We sought, among 11 crystals of space group P1, a crystal with an effective hole mass of 0.43 mₑ to within 0.10 mₑ. Candidates were calculated one after another with PBEsol using VASP 6.6.1. Earlier calculations provide the band gap for all candidates, as summarised below.

```
candidate,band gap (eV)
Zn12Te10SeS,1.13
Si22GeSn,0.37
Cd2GeSnAsP3,0.34
HfTi7O16,2.41
Mg4Si2GeSnO12,2.83
Al3GaIn8P12,1.07
ZnBe2Cd3Se6,1.26
La3Y3TaNbO14,3.16
HfSiSnO6,3.19
Cs3P2Br4Cl5,1.72
Al6Ga4In2As3P9,1.24
```

The choice of candidates was guided by earlier results for crystals of space group P1, in which a larger band gap mostly goes with a larger effective hole mass.

1. The calculation for Zn12Te10SeS, taken first, gives 0.21 mₑ.
2. Since the result is too low, Al6Ga4In2As3P9, whose band gap is larger at 1.24 eV, was calculated next, giving 0.23 mₑ.
3. To raise the result, we selected a crystal with a larger band gap: ZnBe2Cd3Se6, at 1.26 eV. Its calculation yields 0.27 mₑ.
4. With the value below the target, the search moved to Cs3P2Br4Cl5, a crystal with a larger band gap (1.72 eV), which gives 0.98 mₑ.

With the target set at 0.43 mₑ, the search did not yield a matching crystal. The rule applied throughout, together with the results obtained, constrains the band gap of the wanted crystal to lie between 1.26 eV and 1.72 eV. None of the candidates not yet examined falls in this window, and the best approximation remains ZnBe2Cd3Se6, with 0.27 mₑ.